We searched 11 crystals of two elements for a shear modulus of 143 GPa within 6 GPa, running PET-OMat-S+D3(BJ) in UPET on one candidate at a time.

From earlier calculations, the candidates had the following values of volume per atom:

| candidate | structure | volume per atom (Å³) |
|---|---|---|
| TiCl4 | P2/c | 24.88 |
| SnBr4 | P-43m | 37.04 |
| AlN | rock salt | 8.17 |
| InS | C2/m | 22.44 |
| GaP | zinc blende | 20.18 |
| WSe2 | P6_3/mmc | 19.99 |
| BaCl2 | CdI2 type | 36.87 |
| CO2 | P4_12_12 | 7.67 |
| La2O3 | P-3m1 | 16.20 |
| TaF5 | I4/m | 14.67 |
| SnO2 | Pa-3 | 11.36 |

For crystals of two elements, a larger volume per atom had mostly come with a lower shear modulus in earlier results, so the search followed that trend.

1. The search began with TiCl4, at 7 GPa.
2. This was too low, so the next candidate had a smaller volume per atom: CO2, at 7.67 Å³. It gave 146 GPa.

This crystal was the one sought, which ended the search.